**Formation energy across crystals that contain potassium: locating a target value**

Which of 15 crystals that contain potassium reaches a formation energy of -1.465 eV/atom, to within 0.080 eV/atom? Candidates are calculated in turn with PBEsol in the unnamed code. The following table collects the volume per atom of each candidate from earlier calculations.

| candidate | structure | volume per atom (Å³) |
|---|---|---|
| Cs3KI2Cl2 | I4/mmm | 47.2 |
| KTlTe | Pnma | 35.9 |
| K2O | antifluorite | 21.2 |
| KLaRu2O6 | Amm2 | 12.0 |
| KLaSn2O6 | P4/mmm | 13.4 |
| KPbAs | P4_2/mmc | 34.5 |
| RbK2Nb3O9 | P3m1 | 13.0 |
| K4I2BrCl | I4/mmm | 33.5 |
| KSrTi2O6 | P4/mmm | 11.9 |
| K3NaTeSeO8 | P3m1 | 16.7 |
| KNaMnCl6 | P312 | 27.9 |
| K6MnCl8 | Fm-3m | 31.0 |
| KSrCO3F | P-6m2 | 15.9 |
| CsKNb2O6 | R3m | 13.8 |
| K2TaNbO6 | P4mm | 12.7 |

The choice is guided by earlier results for crystals that contain potassium: in these, a larger volume per atom mostly comes with a higher formation energy.

1. First, K2O is calculated, giving a formation energy of -1.063 eV/atom.
2. The value is too high, which points to a smaller volume per atom. The next candidate, KSrCO3F at 15.9 Å³, gives -2.483 eV/atom.
3. Following a straight line through the two latest results, the target lies at a volume per atom near 19.7 Å³, so K3NaTeSeO8 (16.7 Å³), the nearest remaining candidate, is tried and gives -1.421 eV/atom.

This crystal meets the target of -1.465 eV/atom, so the search ends after three runs.